### Screening crystals of space group P4mm that contain tungsten for a chosen value of the Debye temperature

To find which of 10 crystals of space group P4mm that contain tungsten reaches a Debye temperature of 354.04 K within 7.00 K, the candidates are calculated one by one with PET-OMat-S in UPET 0.3.1.

Listed below is the mean atomic mass of each candidate, which is already known.

| candidate | mean atomic mass (u) |
|---|---|
| HfV2WN2 | 82.0 |
| W2Mo2Si7Ge | 69.1 |
| TaCr2WN2 | 82.8 |
| TiCuRuW | 99.1 |
| WMoSi2Ge2 | 80.2 |
| NbW2Mo | 139.1 |
| CoNi2WSi8 | 48.7 |
| TiTaAlW | 109.9 |
| HfWMo2N2 | 97.0 |
| Hf2CrWN2 | 103.5 |

For crystals of space group P4mm that contain tungsten, earlier results indicate that a higher mean atomic mass usually comes with a lower Debye temperature. The search uses this as a guide.

The first candidate is TiCuRuW, with a Debye temperature of 363.31 K.

To bring the value down, the next candidate is Hf2CrWN2, whose mean atomic mass is higher at 103.5 u. The result is 451.16 K.

Against the rule of thumb, Hf2CrWN2 lands further from the target, which shows that mean atomic mass alone does not decide the outcome. The search goes on. With the value too high, NbW2Mo follows, having a higher mean atomic mass of 139.1 u. It gives 353.22 K.

This crystal is therefore the one that was sought.